Goal: among 13 crystals of four elements, one with a maximum zone-centre phonon frequency without LO shift of 854.9 cm⁻¹, within 20.0 cm⁻¹. The maximum zone-centre phonon frequency without LO shift is calculated per candidate with LDA in the unnamed code.

Known values of the mean nearest-neighbour distance from earlier calculations are given for all candidates in the table below.

\begin{tabular}{lrr}
\hline
candidate & structure & mean nearest-neighbour distance (Å) \\
\hline
Ga3BSbP3 & Pmm2 & 2.26 \\
RbVMnO6 & Imma & 1.92 \\
Cs2ZnPbBr6 & Pmm2 & 2.81 \\
Y2ScInN4 & R-3m & 2.32 \\
Cs2RbTaS8 & I-42m & 2.40 \\
YNbCd2O6 & Fm-3m & 2.15 \\
Ga3InSbP3 & Pmm2 & 2.41 \\
Ti4VCrC4 & C2/m & 2.04 \\
Lu3GaInN5 & R3m & 2.27 \\
SrCaSn2O6 & P4/mmm & 2.16 \\
SrBiAsO6 & P312 & 1.94 \\
ZrNbSiN & R3m & 2.30 \\
Ca2TaBiO6 & I4/m & 2.09 \\
\hline
\end{tabular}

Within crystals of four elements, earlier results show that the maximum zone-centre phonon frequency without LO shift is mostly lower when the mean nearest-neighbour distance is larger. Candidates are chosen with this in mind.

For Cs2ZnPbBr6, the first candidate, the calculation gives 250.3 cm⁻¹. The result falls short of the target. We pick a crystal with a smaller mean nearest-neighbour distance, Ti4VCrC4 at 2.04 Å, and obtain 752.2 cm⁻¹. The value is too low. RbVMnO6, with a smaller mean nearest-neighbour distance of 1.92 Å, comes next and gives 843.1 cm⁻¹. The result matches the target of 854.9 cm⁻¹, so this is the crystal sought. The search ends after three runs.